**Formation energy among crystals that contain zirconium**

We calculate the formation energy of 9 crystals that contain zirconium one after the other with PBEsol in VASP, until a value lies within 0.100 eV/atom of -2.870 eV/atom.

The mean atomic mass of each candidate is already known and listed below.

| candidate | structure | mean atomic mass (u) |
|---|---|---|
| ZrFe6Si6 | P6/mmm | 46 |
| ZrNiGe2 | Pmc2_1 | 74 |
| ZrTi2WC4 | I-4m2 | 52 |
| Zr3HfO8 | P2 | 48 |
| CaZrTi2O6 | Fm-3m | 32 |
| ZrTi2NbSi4 | Pmmm | 49 |
| Zr6FeTe2 | P-62m | 95 |
| ZrHfMoN3 | P-3m1 | 68 |
| Zr3Al | P6_3/mmc | 75 |

Among crystals that contain zirconium, a higher mean atomic mass has mostly gone with a higher formation energy in earlier results, and the search uses this as a guide.

For Zr6FeTe2, the first candidate, the formation energy comes out at -0.605 eV/atom. Since the value is above the target, the next candidate has a lower mean atomic mass: ZrTi2WC4 at 52 u, giving -0.689 eV/atom. The result exceeds the target. Moving to a lower mean atomic mass, we take CaZrTi2O6 (32 u), which gives -2.847 eV/atom. With this result the crystal in question is found, after three runs.